The question taken up next concerns GeO2 (rutile): which biaxial strain in the (001) plane gives it a phonon-limited electron mobility at 300 K in the strained plane of 313 cm²/(V s), to within 5 cm²/(V s)? It is settled by calculations with PBEsol in Quantum ESPRESSO 7.5. The mobility also draws on other calculations: HSE06 bands from VASP, and GGA electron–phonon couplings from Quantum ESPRESSO. Calculations are available at -1.5, 0, +1.5 and +3 % and at no other settings.

A first calculation is made at 0 % and returns 341 cm²/(V s).
The value exceeds the target, but one run alone does not reveal which way the setting should change. A second run at +1.5 % gives 314 cm²/(V s).
The target of 313 cm²/(V s) is thereby met within the tolerance, after two runs in all.